Finding a target transverse speed of sound within crystals of three elements

Among 10 crystals of three elements, I search for a transverse speed of sound of 2.955 km/s within 0.060 km/s, using PET-OMat-S in UPET 0.3.1 for one candidate after another. For all candidates, the mean atomic mass is known in advance:

```
candidate,mean atomic mass (u)
ScAlO3 (cubic perovskite),24.0
FeNiGe2 (P6/mmm),64.9
Ta8NiPt3 (P422),174.3
MoSnS4 (Cmmm),57.1
CsPbCl3 (cubic perovskite),89.3
CsOs2S6 (Fd-3m),78.4
Hf2SiGe (Pmc2_1),114.4
Ga2SbP (P-4m2),73.0
Lu2BiSb (R-3m),170.2
Li4VO4 (I-4),15.9
```

My choice was guided by earlier results for crystals of three elements. In these, a higher mean atomic mass mostly comes with a lower transverse speed of sound.

I start with CsPbCl3, whose transverse speed of sound comes out at 1.545 km/s. The result is too low. I move to a lower mean atomic mass and try ScAlO3 (24.0 u), which gives 5.549 km/s. The last two results, joined by a straight line, suggest a mean atomic mass of about 66.3 u. I take FeNiGe2 (64.9 u) as the nearest candidate left and get 2.982 km/s. This is the crystal I was looking for.